# Finding the shear strain between [110] and [001] that gives BaSrTi2O6 (P4/mmm) the mean nearest-neighbour distance we want

Our task is to find the shear strain between [110] and [001] at which BaSrTi2O6 (P4/mmm) has a mean nearest-neighbour distance of 2.0953 Å, within 0.0020 Å. We shall do this by running r2SCAN calculations in VASP. Only the following settings are available for the runs: 0, +1.5, +3 and +4.5 %.

The first run, at 0 %, gives 2.1298 Å. Our first run sat at one end of the range of settings, and the value it gave was too high. The only way forward is towards the other end, so we try +1.5 % next and obtain 2.1100 Å. A linear estimate from the last two runs points to about +2.6 %. The nearest setting we can use is +3 %, and it gives 2.1010 Å. The last two runs define a straight line, which crosses the target near +4.0 %. The closest setting on offer is +4.5 %. It gives 2.0956 Å. This is within the tolerance, so the search ends here.

For reference, here are all of the runs from this example, in the order we made them.

```
strain (%)	mean nearest-neighbour distance (Å)
0	2.1298
1.5	2.1100
3	2.1010
4.5	2.0956
```